A target transverse speed of sound among crystals of space group I4/mmm that contain phosphorus

Among 11 crystals of space group I4/mmm that contain phosphorus, the aim is to find one with a transverse speed of sound of 2.59 km/s, within 0.05 km/s, calculating one candidate at a time with PBEsol in VASP.

Values of the volume per atom, known from earlier calculations, are collected below for all candidates.

| candidate | volume per atom (Å³) |
|---|---|
| BaZn2P2 | 20.6 |
| BaIr2P2 | 19.4 |
| SrRh2P2 | 17.8 |
| CaRh2P2 | 15.3 |
| LaNi2P2 | 14.9 |
| SrRu2P2 | 17.8 |
| SrFe2P2 | 15.9 |
| BaBe2P2 | 17.4 |
| Hf2Nb2PC2N | 12.7 |
| CaRu2P2 | 15.7 |
| CaNi2P2 | 13.8 |

Earlier results for crystals of space group I4/mmm that contain phosphorus show that those with a larger volume per atom mostly have a lower transverse speed of sound. This guides the choice among the candidates.

For LaNi2P2, the first candidate, the transverse speed of sound comes out as 3.47 km/s.

Next comes BaIr2P2, chosen for its larger volume per atom of 19.4 Å³ because the last result was too high, and it yields 2.37 km/s.

With the value too low, SrRh2P2 follows, having a smaller volume per atom of 17.8 Å³. It gives 2.56 km/s.

Since the result is close enough to the target of 2.59 km/s, this is the crystal sought, found after three runs.